# Strain along [010] under uniaxial stress needed for a target minimum direct gap in As2Se3 (C2/m)

At which strain along [010] under uniaxial stress does As2Se3 (C2/m) have a minimum direct gap of 1.613 eV, within 0.004 eV? To be answered by PBE0 calculations in VASP. Geometry from a prior relaxation with HSE06+D3. Runs are available only at -2, -1, 0, +1 and +2 %.

First run at -1 % gives 1.643 eV. Too high. One run does not show the direction, so a second run at 0 %: 1.621 eV. The last step helped but did not reach the target, so +1 % is next. It gives 1.611 eV. The result is close enough to 1.613 eV. Search ends.